For NbWSi4 (C2/m), the lattice parameter b should reach 3.2486 Å, within 0.0006 Å. The task is to find the share of Si replaced by Ga at which this happens. Each run is a PET-OMat-S calculation in UPET. The set of possible settings is 0, 4.17, 8.33 and 12.5 %, and no others can be run.

The search begins at 4.17 %. Here the result is 3.2519 Å. This is too high. One result is not enough to tell which way to change the setting. I therefore tried 0 %, which gives 3.2486 Å. This value is close enough to 3.2486 Å. No further runs are needed.